### Identification of a crystal with a target ionisation energy among films with (100) faces

Calculations with PBEsol in Quantum ESPRESSO are used to search 15 films with (100) faces for one with an ionisation energy of 5.085 eV, within 0.200 eV. Only one candidate is calculated at a time.

The band gap of each candidate is known from earlier calculations and is listed in the table below.

<table>
<tr><th>candidate</th><th>crystal structure</th><th>film</th><th>band gap (eV)</th></tr>
<tr><td>Al2Ga2SbP2Cl3(100)</td><td>–</td><td>10 Å, Sb at the surface</td><td>1.3</td></tr>
<tr><td>K2HgO2(100)</td><td>I4/mmm</td><td>7.8 Å</td><td>1.4</td></tr>
<tr><td>ZnSb2O6(100)</td><td>P4_2/mnm</td><td>7.0 Å</td><td>1.6</td></tr>
<tr><td>SrCaTi2O6(100)</td><td>I-42m</td><td>10.8 Å</td><td>2.6</td></tr>
<tr><td>Sn4PbTe4Se(100)</td><td>I4/mmm</td><td>8.8 Å</td><td>0.2</td></tr>
<tr><td>AlGa4N5(100)</td><td>I-4</td><td>14.1 Å</td><td>0.2</td></tr>
<tr><td>Rb2CdCl4(100)</td><td>I4/mmm</td><td>5.2 Å</td><td>3.5</td></tr>
<tr><td>GaPO4(100)</td><td>I-4</td><td>9.9 Å</td><td>3.3</td></tr>
<tr><td>AlBN2(100)</td><td>Pmn2_1</td><td>12.7 Å</td><td>2.8</td></tr>
<tr><td>Al4GaP5(100)</td><td>I-4</td><td>4.3 Å</td><td>0.7</td></tr>
<tr><td>LaScO3(100)</td><td>Pnma</td><td>11.5 Å</td><td>3.6</td></tr>
<tr><td>Mg5TeS4(100)</td><td>I-4m2</td><td>4.1 Å</td><td>1.2</td></tr>
<tr><td>KCdSb(100)</td><td>P4/nmm</td><td>9.6 Å</td><td>0.4</td></tr>
<tr><td>Al2Ga2InP5(100)</td><td>I-4m2</td><td>3.9 Å</td><td>1.7</td></tr>
<tr><td>ZrTiO4(100)</td><td>C2/m</td><td>12.1 Å</td><td>3.1</td></tr>
</table>

Among films with (100) faces, a larger band gap has mostly been found to go with a higher ionisation energy. The choice of candidates is guided accordingly. ZrTiO4(100) is calculated first. The result is 7.388 eV. Since the result exceeds the target, the next candidate should have a smaller band gap. Al2Ga2SbP2Cl3(100) is chosen (1.3 eV), and 5.082 eV is obtained. This result is within the tolerance of the target, so the search among the crystals is complete.